Among 11 films with (010) faces, I search for an electron affinity of 3.842 eV within 0.100 eV, using LDA in CP2K for one candidate after another. The geometries used here had been relaxed with PBE in advance.

I list below the band gap of each candidate, as known from earlier calculations.

```
candidate        crystal structure    film  band gap (eV)
ScHO2(010)                    Pnma   8.1 Å            3.8
Zn4TeSeS2(010)                  Cm   8.1 Å            1.9
Ag2O3(010)                    Fdd2   9.7 Å            0.2
ZrTiPb2O6(010)                Amm2  12.0 Å            2.3
GaIn3Sb4(010)                   Cm   9.3 Å            0.6
MgCd3O4(010)                    Cm   5.3 Å            1.1
K2NaAlAs2(010)                Ibam  22.7 Å            0.8
La2MgTiO6(010)              P2_1/c   5.7 Å            3.2
ZnCd3Se2S2(010)                 Cm   6.3 Å            1.6
ScGaN2(010)                   Pmmn   9.0 Å            1.5
Ga6As5P(010)                    Cm  12.1 Å            0.9
```

Among films with (010) faces, those with a larger band gap have mostly shown a smaller electron affinity in earlier results. I relied on this when selecting candidates.

ZrTiPb2O6(010) comes first, and its electron affinity is 3.340 eV. To bring the value up, I pick Zn4TeSeS2(010), with a smaller band gap (1.9 eV), and get 3.866 eV. It matches the target of 3.842 eV, so the search ends with this crystal.